# Finding a given minimum direct gap among crystals with the rock-salt structure

Which of 9 crystals with the rock-salt structure has a minimum direct gap of 2.092 eV, within 0.200 eV? The minimum direct gap is calculated with r2SCAN+rVV10 in the unnamed code, one candidate at a time. The volume per atom of every candidate has been calculated before. These values appear in the table.

| candidate | volume per atom (Å³) |
|---|---|
| InF | 20.11 |
| PbSe | 28.94 |
| PbTe | 34.17 |
| PbS | 26.22 |
| TlF | 20.94 |
| CsF | 26.31 |
| ScN | 11.31 |
| MgO | 9.23 |
| BN | 5.31 |

The choice is guided by earlier results. For crystals with the rock-salt structure, a larger volume per atom mostly means a smaller minimum direct gap.

First comes PbTe. The calculated minimum direct gap is 1.015 eV. Below target. We move to a smaller volume per atom and calculate PbSe, at 28.94 Å³. This gives 0.565 eV. With PbSe, the value went the wrong way. The volume per atom alone does not decide the outcome. We go on. Since the result is too low, the next choice is TlF, with a smaller volume per atom of 20.94 Å³. The calculation gives 2.210 eV. This crystal meets the target. No further candidates are needed.